A scan over the uniaxial strain along z to reach a wanted band gap for LiF (rock salt)

Using the unnamed code with PBEsol, we search for the uniaxial strain along z at which LiF (rock salt) has a band gap of 9.31 eV, to within 0.02 eV. Runs can be done at -3, -2.5, -2, -1.5, -1, -0.5, 0, +0.5, +1, +1.5, +2, +2.5 and +3 %, but not at any setting in between or beyond.

The search begins at 0 %, with a result of 9.05 eV.

Since the result is too low and the direction is not yet known, we make a second run at -3 %. The result is 9.30 eV. That meets the target of 9.31 eV. The search is complete after two runs.